The density of NaBiH6 (R-3) as a function of biaxial strain in the (0001) plane: locating a target value

For NaBiH6 (R-3), we look for the biaxial strain in the (0001) plane that gives a density of 3.58 g/cm³, accepting a deviation of 0.01 g/cm³. The runs are done with Quantum ESPRESSO at the PBE level. The runs can only be carried out at the following settings: -1.5, -0.75, 0, +0.75 and +1.5 %.

Run 1 is made at +1.5 %. Result: 3.49 g/cm³. Known from physics: stretching a crystal usually lowers its density. With the current value too low, the search moves to 0 % and obtains 3.55 g/cm³. Drawing a straight line through the last two results, we expect the target near -0.75 %. The closest setting we can use is -0.75 %. It gives 3.58 g/cm³. The target is reached within the tolerance after three runs, and the search is complete.